At which biaxial strain in the (001) plane does the minimum direct gap of BaSrTi2O6 (P4mm) reach 2.007 eV, within 0.010 eV? Calculations with PBEsol in VASP 6.6.1 answer this. The available runs use -0.8, 0, +0.8 and +1.6 %, and nothing lies in between.

The search begins at +0.8 %, which gives 2.106 eV.
The result lies above the target, and one run leaves the direction open. We therefore calculate at +1.6 % and find 2.008 eV.
The result falls within the tolerance, which completes the search.